# Searching films with (10-10) faces for a wanted electron affinity

Take 11 films with (10-10) faces. We look for an electron affinity of 4.30 eV, with a tolerance of 0.08 eV. We calculate one crystal after another with PBEsol in GPAW 26.7.0. Before these calculations, the crystal structures had been relaxed. The method for that was PBE.

We start from what earlier calculations give us. That is the band gap of every candidate, listed below.

| candidate | crystal structure | film | band gap (eV) |
|---|---|---|---|
| HfTiC2(10-10) | R-3m | 3.7 Å | 0.4 |
| ZnS(10-10) | wurtzite | 13.3 Å | 2.1 |
| Al5GaAs6(10-10) | P31m | 12.1 Å | 1.3 |
| CdSe(10-10) | wurtzite | 15.2 Å | 0.9 |
| InN(10-10) | wurtzite | 15.5 Å | 0.2 |
| SiGe(10-10) | wurtzite | 3.4 Å, H-capped | 1.7 |
| MgTe(10-10) | wurtzite | 4.0 Å | 2.9 |
| CdTe(10-10) | wurtzite | 8.1 Å | 1.4 |
| CsInI2(10-10) | P-3m1 | 4.5 Å | 2.3 |
| Zn4S3O(10-10) | – | 13 Å, O at the surface | 1.5 |
| SiC(10-10) | P6_3mc | 10.7 Å, H-capped | 2.4 |

For films with (10-10) faces, a larger band gap mostly goes with a smaller electron affinity. That is what earlier results show. So it guides which candidate we pick. First up is SiC(10-10), which gives 2.52 eV. We fell short. So we pick HfTiC2(10-10), which has a smaller band gap of 0.4 eV. The result is 3.58 eV. That is too low. So we want a crystal whose band gap is smaller. We take InN(10-10), with a band gap of 0.2 eV. It gives 5.06 eV. Start with the rule that guided the search. Combined with our results, it says the band gap should lie between 0.2 eV and 0.4 eV. Then compare that with the candidates still untried. There is no overlap. The nearest we came was 3.58 eV, for HfTiC2(10-10). So we stop here without finding the crystal we wanted.